Calculations with HSEsol in VASP are used to identify which of 9 crystals of space group P3_121 reaches a band gap of 0.9 eV, within 0.2 eV, by taking the candidates one at a time. The structures used here were not relaxed with the same method but had been relaxed beforehand with PBEsol.

Below, the candidates are listed together with their mean atomic mass, which is already known.

| candidate | mean atomic mass (u) |
|---|---|
| SiO2 | 20 |
| CO2 | 15 |
| CdSe | 96 |
| HfO2 | 70 |
| AlAsO4 | 28 |
| ZrO2 | 41 |
| TiO2 | 27 |
| GeO2 | 35 |
| SnO2 | 50 |

Since earlier results for crystals of space group P3_121 show that a higher mean atomic mass mostly goes with a smaller band gap, the mean atomic mass of each candidate serves as a guide in choosing which one to try.

The first candidate is TiO2, and its band gap comes out as 5.0 eV. Because the last value is too high, the next candidate should have a higher mean atomic mass. CdSe, at 96 u, is chosen and yields 1.0 eV. With that, the search is over, since this crystal matches the target within the tolerance after two runs.